We look for a crystal with an ionisation energy of 5.091 eV, allowing 0.030 eV, among 13 films with (010) faces that contain tellurium. One candidate at a time is calculated with PBE in VASP. The crystal structures were relaxed beforehand with PBEsol, a different method from the one used for the values here.

For each candidate, the band gap is already known from previous calculations:

| candidate | crystal structure | film | band gap (eV) |
|---|---|---|---|
| LiAuTe4(010) | P2/c | 8.8 Å | 0.7 |
| Pb6Te3Se2S(010) | C2/m | 19.9 Å | 0.4 |
| Ge4SnTe5(010) | Cm | 8.4 Å | 0.5 |
| Ge5Te4S(010) | Cm | 8.2 Å | 0.6 |
| SnPb2TeSe2(010) | Imm2 | 9.3 Å | 0.4 |
| Ge3Sn2Te3Se2(010) | Cm | 4.2 Å | 0.5 |
| ZnCdHgTe3(010) | Imm2 | 4.5 Å | 1.6 |
| Pb5Te2Se2S(010) | R3m | 4.4 Å | 1.4 |
| InTe(010) | C2/m | 8.9 Å | 0.6 |
| GeSn4Te2S3(010) | R3m | 8.3 Å | 0.8 |
| Ge2SnTe3(010) | Cm | 8.5 Å | 0.5 |
| Pb2TeS(010) | C2/m | 11.0 Å | 0.2 |
| GeSnSb2Te5(010) | Cm | 12.2 Å | 0.5 |

Earlier data on films with (010) faces that contain tellurium show a tendency that helps here. Those with a larger band gap mostly also have a higher ionisation energy, and the next candidate is chosen accordingly.

The search starts with LiAuTe4(010), which gives 4.242 eV. The value is too low. A larger band gap should help, so ZnCdHgTe3(010) (1.6 eV) is next. Its result is 5.107 eV. That is within the tolerance of the target, and this crystal is the one we wanted.